# Looking for the biaxial strain in the (010) plane that gives BaSn2PbO6 (Pmm2) the wanted mean nearest-neighbour distance

Task: tune the biaxial strain in the (010) plane until BaSn2PbO6 (Pmm2) has a mean nearest-neighbour distance of 2.166 Å, within 0.004 Å. All runs are SevenNet-l3i5 in SevenNet. The available settings are limited to -4.5, -3, -1.5 and 0 %, and the answer must be sought among these.

Run 1 at 0 % gives 2.211 Å. With the value too high and knowing that stretching a crystal usually moves its atoms apart, we step over to -1.5 %. That run gives 2.196 Å. Drawing a straight line through the last two points puts the target near -4.5 %. So next is -4.5 %: 2.159 Å. The results at -4.5 % and -1.5 % fall on either side of the target, so we picked -3 % in between: 2.177 Å. Neither -4.5 % nor -3 % gets within the tolerance of the target, although 2.166 Å lies between their results and the two settings are neighbours. The nearer one is -4.5 %, with 2.159 Å. A straight line through both results crosses 2.166 Å at about -3.9 %.